Which of the 10 crystals of space group P-3m1 that contain silver has a density of 8.667 g/cm³, within 0.200 g/cm³? To answer this, candidates were calculated one after another with PBE in the unnamed plane-wave code.

For each candidate the mean atomic mass is already available, and the values are listed below.

| candidate | mean atomic mass (u) |
|---|---|
| Ag3Br2Cl | 86 |
| Al3Ag2 | 59 |
| CuAg2AuSn2 | 119 |
| Ca2LiAg3 | 68 |
| V2Ag4O7 | 50 |
| In3Ag5 | 110 |
| Al6Ni3Ag | 45 |
| AgPtSn2 | 135 |
| Al6NiAg3 | 54 |
| Ag3IBr2 | 102 |

The selection relied on a trend seen in earlier results for crystals of space group P-3m1 that contain silver, in which a higher mean atomic mass usually accompanies a higher density.

We began with Al6NiAg3, for which the density was calculated to be 5.317 g/cm³. With the result below the target, the search moved to In3Ag5, whose mean atomic mass is higher at 110 u, and obtained 8.677 g/cm³. As the value lies within the tolerance, this is the crystal sought, found after two runs.